# A search of films with (110) faces for a specified surface energy

Among 9 films with (110) faces, we look for a surface energy of 0.95 J/m², within 0.09 J/m², by computing one candidate at a time with PBE in GPAW 26.7.0.

Earlier calculations give the following values of mean nearest-neighbour distance for the candidates.

```json
[
  {"candidate": "Li9Al4(110)", "crystal structure": "P-1", "film": "13.0 Å", "mean nearest-neighbour distance (Å)": 2.70},
  {"candidate": "Fe(110)", "crystal structure": "bcc", "film": "4.0 Å", "mean nearest-neighbour distance (Å)": 2.44},
  {"candidate": "NbNO(110)", "crystal structure": "I4_1md", "film": "7.0 Å", "mean nearest-neighbour distance (Å)": 1.87},
  {"candidate": "AlNi(110)", "crystal structure": "CsCl type", "film": "6.1 Å", "mean nearest-neighbour distance (Å)": 2.46},
  {"candidate": "TiRu(110)", "crystal structure": "CsCl type", "film": "10.9 Å", "mean nearest-neighbour distance (Å)": 2.62},
  {"candidate": "TiNbGe4(110)", "crystal structure": "F222", "film": "8.7 Å", "mean nearest-neighbour distance (Å)": 2.61},
  {"candidate": "YMg(110)", "crystal structure": "CsCl type", "film": "10.8 Å", "mean nearest-neighbour distance (Å)": 3.25},
  {"candidate": "CdTe(110)", "crystal structure": "zinc blende", "film": "9.4 Å", "mean nearest-neighbour distance (Å)": 2.80},
  {"candidate": "K(110)", "crystal structure": "bcc", "film": "18.7 Å", "mean nearest-neighbour distance (Å)": 4.54}
]
```

The choice of candidates follows a trend seen in earlier results for films with (110) faces. In these, a larger mean nearest-neighbour distance usually comes with a lower surface energy. The search begins with TiRu(110), which yields 2.53 J/m². The result lies above the target, which points to K(110) with its larger mean nearest-neighbour distance of 4.54 Å. It yields 0.10 J/m². Since the result is too low, the next candidate has a smaller mean nearest-neighbour distance. CdTe(110) (2.80 Å) gives 0.20 J/m². To bring the value up, we move to Li9Al4(110), which has a smaller mean nearest-neighbour distance (2.70 Å). Its result is 0.94 J/m². The value matches the target of 0.95 J/m² within the tolerance, so this crystal ends the search after four runs.